Which of these 9 crystals that contain tin has a transverse speed of sound of 1.757 km/s, within 0.060 km/s? We calculate the transverse speed of sound one candidate at a time with PET-OMat-S in UPET 0.3.1.

Earlier calculations give the mean nearest-neighbour distance of each candidate. The table below lists them.

| candidate | mean nearest-neighbour distance (Å) |
|---|---|
| CoCuSn4 (P4/mmm) | 2.7240 |
| In4Au3Sn2 (P3m1) | 2.8968 |
| EuSnN2 (P3m1) | 2.1715 |
| ZnSnSe2 (R-3m) | 2.8036 |
| SiGe3Sn3C (R3m) | 2.2790 |
| MgCuSn (half-Heusler) | 2.6993 |
| InAg6Sn (Pmm2) | 2.9320 |
| CdSnN2 (P-4m2) | 2.1477 |
| Si4GeSn (P-1) | 2.4095 |

The choice follows a trend seen for crystals that contain tin. Earlier results show that a larger mean nearest-neighbour distance mostly comes with a lower transverse speed of sound.

We start with In4Au3Sn2: 1.290 km/s.

The result falls short, so we pick MgCuSn, whose mean nearest-neighbour distance is smaller at 2.6993 Å. We get 2.297 km/s.

From the last two results, a straight line gives a mean nearest-neighbour distance of about 2.8052 Å. Closest among the rest is ZnSnSe2 at 2.8036 Å, which gives 1.629 km/s.

The linear estimate from the last two results is a mean nearest-neighbour distance of about 2.7836 Å. Of those left, CoCuSn4 is nearest at 2.7240 Å: 1.739 km/s.

That matches the target 1.757 km/s within the tolerance, so this is the crystal we wanted.